Let's find which of 12 films that contain oxygen reaches an ionisation energy of 7.2 eV, within 0.1 eV. The ionisation energy of each candidate comes from HSEsol in VASP, one at a time. Just so it's clear, the relaxation of the structures was done earlier, with PBEsol.

The table below lists the band gap for every candidate, taken from earlier calculations.

\begin{tabular}{lrrr}
\hline
candidate & crystal structure & film & band gap (eV) \\
\hline
HfTiO4(010) & P2\_1/m & 7.7 Å & 5.441 \\
ZrO2(100) & P4\_2/nmc & 3.6 Å & 5.105 \\
SiGeN2O(010) & Cm & 4.5 Å & 2.011 \\
Sc2BiBrO4(101) & P4/mmm & 7.2 Å & 3.901 \\
Bi2SeO2(100) & I4/mmm & 7.7 Å & 2.106 \\
BeO(001) & P4\_2/mnm & 9.4 Å & 6.995 \\
CdO(11-20) & wurtzite & 3.6 Å & 2.531 \\
TiGe2O6(001) & C2 & 5.8 Å & 4.144 \\
SnO2(001) & rutile & 8.0 Å & 2.146 \\
AlGaCu2O4(001) & Pnnm & 4.4 Å & 2.255 \\
Li9CuO5(311) & – & 14 Å, Cu at the surface & 3.122 \\
HfGeO4(001) & P2/c & 4.9 Å & 4.284 \\
\hline
\end{tabular}

So for films that contain oxygen, the earlier results suggest a rule: when the band gap is larger, the ionisation energy is mostly higher too. We use that to pick candidates.

1. Let's begin with Bi2SeO2(100). Its ionisation energy is 5.4 eV.
2. We're under the target, so the next candidate should have a larger band gap. HfGeO4(001) has 4.284 eV, and it comes out at 7.0 eV.
3. The value is below the target, so we move to ZrO2(100), with its larger band gap of 5.105 eV. It gives 7.2 eV.

This result falls within the tolerance, which makes this crystal the one being looked for.